Setting the product of resistivity and mean free path of InTe (rock salt) through control of pressure

The aim is to find the pressure that brings the product of resistivity and mean free path of InTe (rock salt) to 11.84 ×10⁻¹⁶ Ω m² within 0.05 ×10⁻¹⁶ Ω m², using r2SCAN calculations performed in the unnamed code. The available runs are restricted to the settings 0, 2, 4, 6 and 8 GPa.

A first calculation at 0 GPa gives 12.16 ×10⁻¹⁶ Ω m². Because the initial run was made at the extreme setting and its value was too high, the search could continue in one direction only. At 2 GPa the value is 11.82 ×10⁻¹⁶ Ω m². The result agrees with the target of 11.84 ×10⁻¹⁶ Ω m² within the tolerance, so no further run is needed.